### Finding the share of Ag replaced by Au that gives ZnAg (CsCl type) the wanted density

The question is simple to state: what share of Ag replaced by Au gives ZnAg (CsCl type) a density of 13.401 g/cm³, to within 0.200 g/cm³? Calculations with PBE in VASP 6.6.1 provide the answer. I can only run the calculation at the following settings: 0, 12.5, 62.5, 87.5 and 100 %.

I start with a run at 62.5 % and obtain 11.781 g/cm³. The value so far is too low, but I do not yet know which way to go. A second run at 87.5 % gives 12.906 g/cm³.

A straight line through the last two runs reaches the target at about 98 %. The nearest setting available is 100 %, which gives 13.474 g/cm³. The result is close enough to the target, so I end the search after three runs.